To find the biaxial strain in the (001) plane that brings the strain normal to the plane of TiAl2 (Cmmm) to 0.47 % (within 0.10 %), I ran a series of PBE calculations with SIESTA 5.4.2. The choice is limited to -1.5, -0.75, +0.75 and +1.5 %, so any answer has to be one of those.

The first run, at +0.75 %, gives −0.51 %. The value so far is too low. Since a crystal that is stretched in a plane usually gets thinner across it, the next setting to try is −0.75 %, and that gives 0.51 %. The result is within the tolerance around the target, which ends the search after two runs. Interpolated between the runs, the setting for exactly 0.47 % is about −0.691 %.